### Adjusting pressure to reach a target mean nearest-neighbour distance in TiNbGe2 (Cmmm)

The aim is to find the pressure at which the mean nearest-neighbour distance of TiNbGe2 (Cmmm) reaches 2.5816 Å, within 0.0020 Å, using PBE calculations in VASP. At present, the calculations can be carried out at 0, 2.5, 5, 7.5 and 10 GPa only.

At 7.5 GPa, the first result is 2.5922 Å. Our value at this stage is too high, and pressure usually brings the atoms closer together. The next setting is therefore 10 GPa, with a result of 2.5818 Å. Here the result falls within the tolerance around the target 2.5816 Å, and the search ends.